To find a crystal with an electron affinity of 4.128 eV (tolerance 0.030 eV) among 12 films that contain phosphorus, we calculated candidates individually with LDA in GPAW 26.7.0. Prior to these calculations, all structures were relaxed with PBEsol.

The band gap of each candidate, known from earlier calculations, is listed in the following table.

| candidate | crystal structure | film | band gap (eV) |
|---|---|---|---|
| Al4As3P(10-10) | – | 14 Å, P at the surface | 1.51 |
| GaIn2P3(11-20) | P3m1 | 8.1 Å | 1.22 |
| Ga2AsP(11-20) | R3m | 7.8 Å | 1.01 |
| AlGaAsP(11-20) | – | 8 Å, P at the surface | 1.10 |
| AlIn2P3(010) | Cc | 6.1 Å | 0.54 |
| Ga2In2Sb3P(11-20) | – | 9 Å, P at the surface | 1.05 |
| Al3SbAsP(010) | Cm | 8.2 Å | 1.00 |
| BeGeAsP(11-20) | R3m | 7.5 Å | 0.28 |
| Al2InAs2P(100) | I-4m2 | 8.1 Å | 0.93 |
| Ga3AsP2(010) | Cm | 11.7 Å | 0.94 |
| AlGa2P3(100) | Imm2 | 7.7 Å | 1.17 |
| Ga5As3P2(100) | Imm2 | 7.9 Å | 0.99 |

Among films that contain phosphorus, a larger band gap has mostly gone with a smaller electron affinity in earlier results. The search was guided by this relation. The first candidate, Ga3AsP2(010), gives an electron affinity of 4.407 eV. Next, GaIn2P3(11-20) was chosen for its larger band gap of 1.22 eV, since the previous value was too high. It yields 4.246 eV. Assuming a linear relation between the last two points, the target corresponds to a band gap of roughly 1.43 eV. Among the candidates left, Al4As3P(10-10) is closest at 1.51 eV, and it yields 4.047 eV. With the results in hand and the search rule applied, the wanted crystal is expected to have a band gap between 1.22 eV and 1.51 eV. Among the candidates not yet tried, none lies in that range, and the search therefore ends here. The closest value was found for Al4As3P(10-10), namely 4.047 eV.